At which strain along [100] under uniaxial stress does the density of In3SbAsP (Cm) reach 5.26 g/cm³, within 0.01 g/cm³? Calculations with r2SCAN in VASP answer this. Values are available at -1.5, 0, +1.5 and +3 %. Other settings have no entries.

Run 1 is at 0 %. The result is 5.35 g/cm³. The current value is too high. The next setting is +3 %, because stretching a crystal usually lowers its density. The result is 5.26 g/cm³. This matches the target of 5.26 g/cm³ within the tolerance. The search stops after two runs.